Biaxial strain in the (0001) plane as a control on the volume per atom of TmAgGe (P-62m)

We ask at which biaxial strain in the (0001) plane the volume per atom of TmAgGe (P-62m) reaches 19.976 Å³, within 0.050 Å³, and answer this with calculations using MACE-MPA-0 in MACE 0.3.16. Only the settings -4.5, -3, -1.5 and 0 % enter the calculations, so the answer must come from among them.

We begin at -3 % and obtain 19.620 Å³.

The search now has a value that is too low. Because stretching a crystal usually gives it more volume, it turns to 0 %, and this run produces 20.294 Å³.

The linear estimate from the last two runs points to about -1.4 %. We run the nearest available setting, -1.5 %, and obtain 19.957 Å³.

This meets the target of 19.976 Å³ within the tolerance, so no further runs are needed.